We sought the strain along [001] under uniaxial stress at which KLiTe (P4/nmm) had a volume per atom of 30.737 Å³, within 0.020 Å³, and answered the question with PET-OMat-S in UPET. Only the settings -1, 0, +1 and +2 % were open to calculation.

A first run was made at 0 %. It gave 30.431 Å³.

The current result was too low. As stretching a crystal usually gives it more volume, the setting was moved to +2 %, where the value came out at 30.725 Å³. With this value inside the tolerance, the search was complete after two runs.